The question is which of 11 crystals that contain gold reaches a minimum optical phonon frequency of 56.3 cm⁻¹, to within 1.0 cm⁻¹. Each candidate is calculated separately with PET-OMat-S, using UPET 0.3.1. Earlier calculations give the bulk modulus of each candidate, as listed below.

```
candidate	bulk modulus (GPa)
Au3PdSn4 (P2/m)	71
Au3PdSb (P2/m)	75
La2AgAuSb4 (P-4m2)	60
In3Ni2Au (Cmmm)	95
Au3Pd (Cu3Au type)	143
In3CuAu2Sn6 (P-3m1)	31
ZnAg2Au (Pmm2)	99
Y2AgAuSb4 (P-4m2)	67
Au3Pd2Pt2Rh (P2/m)	176
Sm2AgAuSb4 (P-4m2)	66
K2FeAuH6 (P4/mmm)	36
```

To decide which candidate to try, we use what is known about crystals that contain gold. Earlier results show that those with a higher bulk modulus mostly have a higher minimum optical phonon frequency.

1. The first calculation is for K2FeAuH6 and gives 51.8 cm⁻¹.
2. Too low. Following the rule of thumb, we pick La2AgAuSb4, with a higher bulk modulus of 60 GPa. The result is 41.2 cm⁻¹.
3. For La2AgAuSb4, the value went the wrong way, contrary to the rule of thumb. This shows that the bulk modulus is not the only factor. We continue. To raise the result, we choose a higher bulk modulus. The candidate In3Ni2Au (95 GPa) gives 56.3 cm⁻¹.

The target is met by In3Ni2Au, with 56.3 cm⁻¹.